The goal is a minimum direct gap of 1.37 eV for WTeSe (single layer), within 0.01 eV. We change the strain along a shortest lattice vector under uniaxial stress and calculate the minimum direct gap with PBEsol, using VASP. Only the settings 0, +0.75, +1.5 and +2.25 % can be used for the runs.

The search starts at 0 %, with a result of 1.49 eV. The first setting was at the edge of the range. Its result is too high. The remaining settings all lie on one side of it. Next comes +1.5 %, which gives 1.41 eV. We draw a straight line through the last two results. It meets the target at about +2.25 %. We run at +2.25 %, the closest setting we have, and get 1.37 eV. This lies within the tolerance. The search took three runs.

For reference, the table below lists the runs in the order in which they were carried out.

| strain (%) | minimum direct gap (eV) |
|---|---|
| 0 | 1.49 |
| 1.5 | 1.41 |
| 2.25 | 1.37 |